# Screening crystals that contain calcium by mean nearest-neighbour distance

Among 11 crystals that contain calcium, we seek one whose mean nearest-neighbour distance is 2.50 Å, to within 0.04 Å. Runs in GPAW 26.7.0 with SCAN give the mean nearest-neighbour distance candidate by candidate.

Already known for each candidate is the mean atomic mass, listed here:

```json
[
  {"candidate": "CaIn2", "structure": "cubic Laves", "mean atomic mass (u)": 89.91},
  {"candidate": "CsRbCaZnBr6", "structure": "F-43m", "mean atomic mass (u)": 80.33},
  {"candidate": "CaMgSe2", "structure": "P4/mmm", "mean atomic mass (u)": 55.58},
  {"candidate": "BaCaZr2O6", "structure": "Fm-3m", "mean atomic mass (u)": 45.59},
  {"candidate": "CaTaNO2", "structure": "P4/mmm", "mean atomic mass (u)": 53.41},
  {"candidate": "Ca3ZnO4", "structure": "Pm-3m", "mean atomic mass (u)": 31.20},
  {"candidate": "CaZn2P2", "structure": "P-3m1", "mean atomic mass (u)": 46.56},
  {"candidate": "SrCaO2", "structure": "R-3m", "mean atomic mass (u)": 39.92},
  {"candidate": "Ca2Si", "structure": "antifluorite", "mean atomic mass (u)": 36.08},
  {"candidate": "CaGa2", "structure": "cubic Laves", "mean atomic mass (u)": 59.84},
  {"candidate": "CaCd", "structure": "CsCl type", "mean atomic mass (u)": 76.24}
]
```

The choice follows a trend seen in earlier results for crystals that contain calcium. Those with a higher mean atomic mass mostly have a larger mean nearest-neighbour distance.

For BaCaZr2O6, the first candidate, the calculation gives 2.25 Å. The result falls short of the target. We move to a higher mean atomic mass and pick CaMgSe2 (55.58 u), which gives 2.86 Å. From a straight line through the last two points, the target falls at a mean atomic mass of about 49.68 u. We take CaZn2P2 (46.56 u), the nearest one left, and get 2.52 Å. The result matches the target of 2.50 Å within the tolerance. This is the crystal the search looks for.